**Target transverse speed of sound among crystals that contain indium**

Candidates are taken from 12 crystals that contain indium and calculated one by one with SevenNet 0.13.0 at the SevenNet-0 level, until one has a transverse speed of sound within 0.1 km/s of 3.0 km/s.

Table: mean nearest-neighbour distance per candidate, from earlier calculations.

| candidate | mean nearest-neighbour distance (Å) |
|---|---|
| YAl4Ga2InO12 (R3) | 1.95 |
| Al3InBP5 (Cm) | 2.25 |
| InFeO3 (R-3) | 2.04 |
| In4N3F3 (C2) | 2.18 |
| In3SbO6 (R3) | 2.18 |
| MnIn4FeO8 (F-43m) | 2.13 |
| GaIn4As5 (Imm2) | 2.61 |
| In2NiAuPd2 (P3m1) | 2.71 |
| AlIn3Tl2Sb6 (C222) | 2.82 |
| In3SbAs2 (P3m1) | 2.70 |
| In6As5P (Cm) | 2.63 |
| ZrInCN (P4/mmm) | 2.33 |

In earlier results for crystals that contain indium, mean nearest-neighbour distance and transverse speed of sound mostly move in opposite directions: a larger mean nearest-neighbour distance means a lower transverse speed of sound. This informs which candidate is tried. For YAl4Ga2InO12, the first candidate, the calculation gives 3.5 km/s. Above target. A candidate with a larger mean nearest-neighbour distance is taken: In4N3F3, mean nearest-neighbour distance = 2.18 Å, giving 2.5 km/s. A straight line through the last two results puts the target at a mean nearest-neighbour distance of about 2.06 Å. Of the candidates left, InFeO3 comes nearest, at 2.04 Å, and it gives 3.2 km/s. Linear estimate from the last two results: mean nearest-neighbour distance ≈ 2.08 Å. Nearest remaining candidate: MnIn4FeO8 (2.13 Å), result 2.6 km/s. Status: no match. Expected mean nearest-neighbour distance range, from the results so far and the search rule: 2.04 Å to 2.13 Å. Untried candidates in that range: none. Closest result: InFeO3, with 3.2 km/s.